One at a time, 9 films that contain gallium are examined with PBEsol+D3(BJ) in GPAW to find a crystal whose ionisation energy comes to 5.58 eV, within 0.01 eV. Before these calculations, the structures were relaxed with a different method, PBE. The table below lists the candidates together with their band gap, as obtained in earlier calculations.

| candidate | crystal structure | film | band gap (eV) |
|---|---|---|---|
| GaAlN2(11-20) | P3m1 | 6.3 Å | 2.195 |
| Al3Ga2As3P2(100) | Imm2 | 8.0 Å | 1.167 |
| Al4GaP5(100) | I-4 | 13.1 Å | 0.837 |
| Ga3BiAs2(100) | I-4m2 | 8.5 Å | 0.284 |
| GaInN2(010) | Pmc2_1 | 17.7 Å | 0.418 |
| GaInP2(11-20) | R3m | 4.1 Å | 1.871 |
| Al5GaAs4P2(010) | Cm | 18.0 Å | 0.915 |
| Ga3As2N(100) | Imm2 | 7.6 Å | 1.170 |
| GaP(11-20) | wurtzite | 11.6 Å | 1.510 |

The choice of candidates is guided by a trend seen in earlier results for films that contain gallium, in which a larger band gap is mostly accompanied by a higher ionisation energy.

The first candidate is GaP(11-20), whose ionisation energy comes out as 5.40 eV. Since the value is too low, the next candidate should have a larger band gap. GaInP2(11-20), with 1.871 eV, gives 5.58 eV. This crystal is therefore the one sought, and the search ends here.